Using GPAW with PBE, runs for FeAg (R-3m) at different values of biaxial strain in the (10-10) plane are made until the volume per atom comes within 0.020 Å³ of 15.134 Å³. Available settings for the runs: -0.8, 0, +0.8 and +1.6 %, and no others.

A first run is made at +1.6 % and gives 15.388 Å³. Result too high at this point. It is known that stretching a crystal usually gives it more volume. Following that, +0.8 % was tried and gave 15.262 Å³. Fitting a straight line to the last pair of runs points to about -0.01 %. At 0 %, the nearest setting on offer, the result is 15.129 Å³. Close enough to 15.134 Å³. Done after three runs.